## Searching crystals of space group I-42m for a target band gap

Which of these 13 crystals of space group I-42m comes to a band gap of 3.290 eV, within 0.100 eV? Each is calculated in turn with WC using GPAW. All structures were taken after a relaxation with PBE.

For every candidate, the mean atomic mass is known in advance:

```json
[
  {"candidate": "LuScAl2O6", "mean atomic mass (u)": 36.99},
  {"candidate": "Rb3NbO8", "mean atomic mass (u)": 39.78},
  {"candidate": "Mg4TeSe2S", "mean atomic mass (u)": 51.85},
  {"candidate": "TlAg2AsO4", "mean atomic mass (u)": 69.88},
  {"candidate": "SrHf2PbO6", "mean atomic mass (u)": 74.78},
  {"candidate": "In2TlSbS4", "mean atomic mass (u)": 85.50},
  {"candidate": "InTl2SbS4", "mean atomic mass (u)": 96.70},
  {"candidate": "Hf3TiO8", "mean atomic mass (u)": 59.28},
  {"candidate": "Zn4TeSe2S", "mean atomic mass (u)": 72.39},
  {"candidate": "Cs3NbO8", "mean atomic mass (u)": 51.64},
  {"candidate": "LaLuAl2O6", "mean atomic mass (u)": 46.38},
  {"candidate": "Tl2CdSnTe4", "mean atomic mass (u)": 143.78},
  {"candidate": "LaYAl2O6", "mean atomic mass (u)": 37.78}
]
```

Earlier results for crystals of space group I-42m show that those with a higher mean atomic mass mostly have a smaller band gap. This guides the choice among the candidates.

The first candidate is LaYAl2O6, with a band gap of 3.603 eV.

This is too high, so a crystal with a higher mean atomic mass is next: LaLuAl2O6, with 46.38 u. It gives 3.819 eV.

The calculation for LaLuAl2O6 moved away from the target. The mean atomic mass is therefore not the only guide, but the search goes on. To lower the result, we choose Hf3TiO8, whose mean atomic mass of 59.28 u is higher. The calculation gives 3.337 eV.

With a value this close to the target of 3.290 eV, this crystal is the answer, found after three runs.